**Search among crystals of the NiAs type for a specified value of the lattice parameter a**

Calculations with PET-OMat-S in UPET 0.3.1 are used to find, among 17 crystals of the NiAs type, a crystal whose lattice parameter a equals 3.806 Å to within 0.050 Å. Only one candidate is calculated at a time. For all candidates, the mean atomic mass is available beforehand. The values are listed below.

| candidate | mean atomic mass (u) |
|---|---|
| WP | 107.41 |
| NiS | 45.38 |
| HfGe | 125.56 |
| PdSb | 114.09 |
| NiB | 34.75 |
| CoP | 44.95 |
| VAs | 62.93 |
| AgTe | 117.73 |
| NbTe | 110.25 |
| NbCu | 78.23 |
| MoAs | 85.44 |
| RhTe | 115.25 |
| MgAu | 110.64 |
| CuS | 47.80 |
| CrSb | 86.88 |
| RhGe | 87.77 |
| TiTe | 87.73 |

Earlier results for crystals of the NiAs type show that those with a higher mean atomic mass mostly have a larger lattice parameter a. This was used to guide the choice of candidates.

Starting with CuS, a value of 3.570 Å is obtained.

As the value falls short of the target, a candidate with a higher mean atomic mass is chosen, namely VAs (62.93 u), which yields 3.300 Å.

The rule of thumb is not followed by VAs, whose result moved away from the target. Factors other than the mean atomic mass therefore play a role, and the search is continued. With the result below the target, WP is selected next for its higher mean atomic mass of 107.41 u. This yields 3.223 Å.

The result for WP moved away from the target, contrary to the rule of thumb, so the mean atomic mass alone does not determine the outcome. The search is continued. A crystal with a higher mean atomic mass is required because the result lies below the target. HfGe, with a mean atomic mass of 125.56 u, is calculated next and gives 3.798 Å.

This is within the tolerance of the target, 3.806 Å, and this crystal is therefore identified as the one sought. The search ended after four runs.